## Zr3Si3N8 (C2): choosing the pressure to reach a target density

The target is a density of 4.952 g/cm³ for Zr3Si3N8 (C2), with a tolerance of 0.020 g/cm³. We vary the pressure and calculate each setting with PBEsol in Quantum ESPRESSO. Keep in mind that calculations can be run only at 0, 4, 8 and 12 GPa, so the answer has to be one of these settings.

A first run at 12 GPa yields 5.086 g/cm³. The result so far is too high, and pressure raises the density. On that basis the search continues with 8 GPa, which returns 4.964 g/cm³. That is close enough to the target of 4.952 g/cm³, and the search stops after two runs.